## A search among crystals of space group Cm that contain phosphorus for a chosen shear modulus

Using GFN1-xTB in tblite, we calculate the shear modulus of 14 crystals of space group Cm that contain phosphorus one by one until a value of 27.4 GPa, within 0.5 GPa, is found.

For each candidate, the volume per atom is already known from earlier calculations, and we list it below.

```
candidate     volume per atom (Å³)
Al2GaAs2P                    22.08
Al2Ga2SbAsP2                 23.15
AlGaIn3P5                    24.25
Al3Ga3AsP5                   21.99
AlB5P6                       13.46
In2AsP                       27.25
AlGa3In2P6                   21.12
Al2In3AsP4                   24.03
Al5GaSbP5                    22.08
Al4Ga2InAs6P                 22.63
Al3GaInBP6                   20.64
Al4Ga2As5P                   22.22
Al2Ga4As5P                   22.98
Al4GaInP6                    22.31
```

We know from earlier results that, within crystals of space group Cm that contain phosphorus, a larger volume per atom usually comes with a lower shear modulus, and we let this guide the choice.

The search opens with Al4Ga2As5P, which gives 30.7 GPa. The result lies above the target, and we therefore turn to a crystal with a larger volume per atom: Al4Ga2InAs6P, whose volume per atom is 22.63 Å³. It gives 26.9 GPa. Since the result falls within the tolerance, the search ends with this crystal.